Exercise: at which share of Te replaced by Se does the longitudinal speed of sound of CdTe (zinc blende) reach 3.390 km/s, within 0.030 km/s? We answer this with PET-MAD-S 1.6 calculations in UPET. Consider only 0, 25, 50, 75 and 100 %, since runs at any other setting are not possible here.

A first calculation at 0 % gives 2.926 km/s. At the outermost setting the value is too low. The remaining candidates all lie on one side, and the next is 25 %. This run gives 3.202 km/s. Drawing a straight line through the last two results puts the target near 42 %. The closest setting available is 50 %. It gives 3.271 km/s. A linear estimate based on the last two runs gives about 93 %. At 100 %, the nearest available setting, the result is 3.525 km/s. From the last two runs, a linear estimate gives 73 %. The run at the nearest setting, 75 %, yields 3.379 km/s. The tolerance is satisfied, and the search is complete.

The following table lists each run in turn, from first to last.

```
share replaced (%),longitudinal speed of sound (km/s)
0,2.926
25,3.202
50,3.271
100,3.525
75,3.379
```